# Debye temperature screening across crystals with the half-Heusler structure

The task is to find which of 10 crystals with the half-Heusler structure has a Debye temperature of 242.75 K, within 5.00 K. Single-candidate runs with vdW-DF-cx in SIESTA are used. Earlier calculations give the following values of the mean nearest-neighbour distance for the candidates.

| candidate | mean nearest-neighbour distance (Å) |
|---|---|
| ScPdP | 2.5800 |
| HfPtSi | 2.6263 |
| HfNiSi | 2.4905 |
| HfNiGe | 2.5207 |
| LiMgSb | 2.7769 |
| LiMgAl | 2.7601 |
| SrMgGe | 3.0357 |
| LiCdBi | 2.9510 |
| CaMgGe | 2.9267 |
| ScPdAs | 2.6388 |

In earlier results for crystals with the half-Heusler structure, mean nearest-neighbour distance and Debye temperature mostly move in opposite directions, with a larger mean nearest-neighbour distance corresponding to a lower Debye temperature. Candidates are chosen accordingly. The search begins with HfNiSi, for which the calculated Debye temperature is 416.30 K. The value is above the target. The next candidate, CaMgGe, has a larger mean nearest-neighbour distance (2.9267 Å) and gives 346.74 K. Since the result exceeds the target, the search turns to SrMgGe, whose mean nearest-neighbour distance is larger, at 3.0357 Å. Its result is 244.55 K. This crystal satisfies the tolerance for the target value 242.75 K, which ends the search after three runs.